Search over strain along [111] under uniaxial stress for AlNi (CsCl type): the volume per atom should come to 12.00 Å³ within 0.01 Å³. Calculations: PBE, Quantum ESPRESSO. Calculations can be done at -2, -1, 0, +1 and +2 % only.

First run at 0 %: 12.12 Å³. The value so far is too high. Since stretching a crystal usually gives it more volume, the next setting is -1 %, which gives 12.04 Å³. Still short of the target. Going further, to -2 %, gives 11.98 Å³. No setting meets the tolerance. The target of 12.00 Å³ lies between the results for -2 % and -1 %, two neighbouring settings, but neither is close enough. The closer one is -2 %, at 11.98 Å³. A straight line between the two results reaches 12.00 Å³ at about -1.7 %.